Volume per atom of GaCuBTe4 (I-4) as a function of strain along [001] under uniaxial stress

The aim is to find the strain along [001] under uniaxial stress at which GaCuBTe4 (I-4) has a volume per atom of 26.565 Å³, within 0.020 Å³. The volume per atom is calculated with PBE in VASP. Calculations are available only at -3, -2, -1 and 0 %.

The first run, at −2 %, gives 26.307 Å³. So far the value is too low. The next setting, −1 %, is chosen on the side indicated by the fact that stretching a crystal usually gives it more volume, and it gives 26.436 Å³. From a linear estimate through the last two points, the target lies at about 0.0 %. The run at the nearest available setting, 0 %, gives 26.574 Å³. The target value 26.565 Å³ is reached within the tolerance, which ends the search.